**Tuning the volume per atom of Ga3Au (Pm-3n) by pressure**

The question is which pressure gives Ga3Au (Pm-3n) a volume per atom of 15.9 Å³, allowing a deviation of 0.1 Å³. I answer it with GPAW, at the PBEsol level. Only the settings 0, 2.5, 5 and 10 GPa are open to calculation.

I start at 0 GPa and obtain 17.5 Å³.

Because pressure lowers the volume per atom, a value that is too high tells me which side to search. I choose 5 GPa and obtain 16.6 Å³.

The linear estimate through the last two points is 8.9 GPa. Taking the nearest available setting, 10 GPa, I obtain 15.9 Å³.

With this value inside the tolerance, the search is complete after three runs.